At which biaxial strain in the (001) plane does the mean nearest-neighbour distance of Ta3Mo (P4/mmm) come to 2.782 Å, within 0.001 Å? Calculations with LDA in VASP answer this. Runs are possible at -2.25, -1.5, -0.75 and 0 % only.

The search begins at 0 %, which yields 2.788 Å. The current value is too high. It is known that stretching a crystal usually moves its atoms apart. This points the search to -0.75 %, and the run there gives 2.781 Å. This lies within the tolerance, so the search stops here.